### TiSi3O8 (Immm): finding the share of Si replaced by Hf for a given volume per atom

Question: at which share of Si replaced by Hf does the volume per atom of TiSi3O8 (Immm) reach 8.626 Å³, within 0.200 Å³? Calculations with PBEsol in Quantum ESPRESSO answer it. Runs can be made only at 0, 33.3, 66.7 and 100 %. Settings in between cannot be run.

Start at 66.7 %. Result: 10.749 Å³. The result exceeds the target. To find the direction, a second run is made at 100 %. Result: 11.931 Å³.

From the last two runs, a straight line puts the target at about 7 %. At 0 % the value is 8.496 Å³. That meets the tolerance, and the search stops after three runs.